# Lattice parameter c of NaLaZr2O6 (P4/mmm) as a function of pressure, and where it meets the target

The question here is at which pressure the lattice parameter c of NaLaZr2O6 (P4/mmm) reaches 8.320 Å, within 0.004 Å. I answered it with PBE calculations in VASP. I should say that runs are possible at 0, 2, 4 and 6 GPa and at nothing in between.

Starting at 0 GPa, the result was 8.374 Å. The value so far is too high. Since pressure usually shortens the lattice parameters, the next setting belongs on the side that corrects this, so I tried 4 GPa, which gives 8.320 Å. This result is close enough to 8.320 Å, so no further runs are needed. The search took two runs in total.